Picking a crystal by longitudinal speed of sound among crystals that contain selenium

Task: among 8 crystals that contain selenium, find one with a longitudinal speed of sound of 3.873 km/s, within 0.100 km/s. Each candidate is calculated separately with PBE in CP2K.

Before starting, look at the volume per atom of the candidates, which earlier calculations provide:

| candidate | structure | volume per atom (Å³) |
|---|---|---|
| CaZrSeO2 | P4/mmm | 18.9 |
| CdHg2Te2Se | P3m1 | 35.0 |
| SrZrSeO2 | P4/mmm | 19.4 |
| GeSe | rock salt | 22.7 |
| AlTlSeS | P4/mmm | 23.3 |
| Pb2SeS | R-3m | 28.5 |
| ZnCd2Se3 | P3m1 | 28.0 |
| SrHfSe3 | cubic perovskite | 28.4 |

The choice is guided by earlier results for crystals that contain selenium, where a lower longitudinal speed of sound is mostly found together with a larger volume per atom.

1. First, GeSe is calculated, giving 4.574 km/s.
2. With the value above the target, SrHfSe3 is chosen for its larger volume per atom of 28.4 Å³. It yields 4.222 km/s.
3. Drawing a straight line through the last two results gives a volume per atom of about 34.1 Å³. The closest remaining candidate is CdHg2Te2Se, at 35.0 Å³, which gives 2.822 km/s.
4. The last two results, joined by a straight line, point to a volume per atom of about 30.0 Å³. Of those left, Pb2SeS with 28.5 Å³ is nearest. It yields 3.440 km/s.

The search ends here with no crystal found. The results and the guiding rule indicate that reaching the target of 3.873 km/s would need a volume per atom between 28.4 Å³ and 28.5 Å³. None of the remaining candidates has a volume per atom in that interval. Closest was SrHfSe3, at 4.222 km/s.